Determination of the pressure required for a target density in La2MnAlO6 (P4/mmm)

Calculations at the SevenNet-0 level with SevenNet were used to find the pressure for which the density of La2MnAlO6 (P4/mmm) equals 6.63 g/cm³ to within 0.03 g/cm³. Only the settings 0, 4, 8 and 16 GPa could be sampled in the calculations.

At 0 GPa, a value of 6.47 g/cm³ was obtained.

The value obtained so far was too low. Since pressure raises the density, the search moved to 4 GPa, which gave 6.61 g/cm³.

This is within the tolerance, and the search was therefore ended.